Finding the biaxial strain in the (0001) plane that gives PbSbAsO6 (P312) a chosen in-plane stress

At which biaxial strain in the (0001) plane does the in-plane stress of PbSbAsO6 (P312) reach 6.961 GPa, within 0.700 GPa? Calculations with LDA in VASP answer this. For this question the available settings are -2.4, -1.2, +1.2 and +2.4 %. No other values can be computed.

At -2.4 %, the first run yields -7.739 GPa. It is known that more stretching needs more tensile stress. As the value obtained so far is too low, the search moves to +1.2 %, and the result there is 3.662 GPa.

A straight line through the last two runs reaches the target at about +2.2 %. The nearest available setting is +2.4 %, which gives 7.149 GPa. This is within the tolerance of the target, so the search ends after three runs.